For Mg2Zn2SeS3 (Amm2), the strain normal to the plane should reach -0.83 %, within 0.20 %. The task is to find the biaxial strain in the (100) plane at which this happens. Each run is a PET-OMat-S+D3(BJ) calculation in UPET. We were limited to runs at -2, -1, +1 and +2 %.

The first run, at -2 %, gives 1.78 %. So far the result is too high. Since a crystal that is stretched in a plane usually gets thinner across it, the next setting should be -1 %. The run with -1 % gives 0.84 %.

A linear estimate from the last two runs puts the target near +0.8 %. The closest setting I can use is +1 %. The result there is -0.80 %. The target of -0.83 % is met within the tolerance. The search took three runs.